Looking for an effective hole mass of 0.745 mₑ within 0.040 mₑ among 10 crystals of space group R3 that contain hydrogen, calculating one candidate at a time with PBEsol in VASP. The table below gives the band gap of each candidate, taken from earlier calculations.

```
candidate      band gap (eV)
V2AgHO6                 1.01
LiNb2HO6                2.98
TaNbH2O6                2.24
LiTaNbHO6               2.88
NaNb2HO6                2.84
Ba3Al3SiGe2H3           0.65
Ba3Al3Si2GeH3           0.65
V2CuHO6                 0.43
TiWH2O6                 1.86
Ca3Ga3Ge2SnH3           0.35
```

In earlier results for crystals of space group R3 that contain hydrogen, those with a larger band gap mostly showed a larger effective hole mass. So we lean on the band gap when choosing.

NaNb2HO6 goes first and gives 2.509 mₑ.

Too high, so we chose Ca3Ga3Ge2SnH3, with a smaller band gap of 0.35 eV. It gives 0.198 mₑ.

Drawing a straight line through the two latest points suggests a band gap near 0.94 eV. So next is V2AgHO6 (1.01 eV): 1.602 mₑ.

Since the value exceeds the target, the next candidate is V2CuHO6, whose band gap is smaller at 0.43 eV. Its result is 1.398 mₑ.

Search closed after four runs without a hit. Going by the results so far and the rule we used to steer the search, the crystal we want should have a band gap between 0.35 eV and 0.43 eV, but none of the remaining candidates falls in that window. The closest was Ca3Ga3Ge2SnH3, at 0.198 mₑ.